## How pressure controls the Debye temperature of Mg2Ge (antifluorite)

Goal of this search: a Debye temperature of 447 K for Mg2Ge (antifluorite), with a tolerance of 1 K. The setting varied is pressure. Calculations use PBEsol in Quantum ESPRESSO 7.5. Each run must use one of the listed settings. These are 0, 1.5, 3 and 4.5 GPa.

Run one is at 0 GPa. It yields 437 K. Because the first run sat at the end of the range and came out too low, only one side can be searched. 1.5 GPa is tried next. It yields 448 K.

It meets the tolerance. In total the search took two runs. An interpolation between runs suggests exactly 447 K at roughly 1.36 GPa.